For ZrTaS4 (P2/m), the question is which share of S replaced by Te gives a mean nearest-neighbour distance of 2.611 Å within 0.020 Å. Each run is a PBE+D3(BJ) calculation in VASP 6.6.1. The entries for this crystal cover 0, 25, 50, 75 and 100 % and no other settings.

A first calculation at 25 % yields 2.542 Å.

Since the result falls short of the target and a single run cannot show the direction, 75 % is tried next. The result is 2.654 Å.

Drawing a straight line through the last two runs puts the target near 56 %. The closest available setting is 50 %, which gives 2.602 Å.

With this run the target of 2.611 Å is reached within the tolerance, after three runs in all.

The table that follows lists each run described above, in order.

| share replaced (%) | mean nearest-neighbour distance (Å) |
|---|---|
| 25 | 2.542 |
| 75 | 2.654 |
| 50 | 2.602 |